### Finding the strain along [0001] under uniaxial stress that gives LiNbO3 (R3c) a chosen transverse strain

For LiNbO3 (R3c), the task is to find the strain along [0001] under uniaxial stress at which the transverse strain equals 0.4 % to within 0.1 %. The runs below are PET-OMat-S+D3(BJ) calculations done in UPET 0.3.1. Calculations are available at -1.6, -0.8, +0.8 and +1.6 % and at no other settings.

We start at +0.8 %. This gives -0.2 %.

At this point the value is too low. It is known that a crystal that is stretched in one direction usually shrinks across it, so the search moves to -1.6 %. The result there is 0.5 %. That is close enough to 0.4 %, and no further runs are needed.